The question for Cd2TeS (P3m1) is at which biaxial strain in the (0001) plane its minimum direct gap reaches 0.51 eV, within 0.01 eV. We answer it with r2SCAN calculations in the unnamed plane-wave code. Only the settings 0, +1, +2 and +3 % are available for runs.

A first run at 0 % yields 0.48 eV.

The first run already used the setting at the end of the range, and its value came out too low. Only settings on one side remain, so the next run used +2 %, which gave 0.55 eV.

Taking a straight line through the last two runs, we expect the target near +0.9 %. The run at +1 %, the nearest setting available, gives 0.52 eV.

The value is within the tolerance, and we stopped the search at this point, after three runs in total.

The runs described so far are summarised below, in the order in which we made them.

| strain (%) | minimum direct gap (eV) |
|---|---|
| 0 | 0.48 |
| 2 | 0.55 |
| 1 | 0.52 |